### Finding the share of Ni replaced by Fe that gives NiIBr (single layer) a target lattice parameter a

Which share of Ni replaced by Fe brings the lattice parameter a of NiIBr (single layer) to 3.8533 Å, within 0.0030 Å? The answer is sought with MACE-MPA-0 in MACE 0.3.16. Calculations are available only at the following settings: 0, 25, 50, 75 and 100 %.

At 25 %, the result is 3.8758 Å. This is too high, and one run does not show which way to go. A second run at 0 % gives 3.8545 Å. This lies within the tolerance of the target, so the search ends after two runs.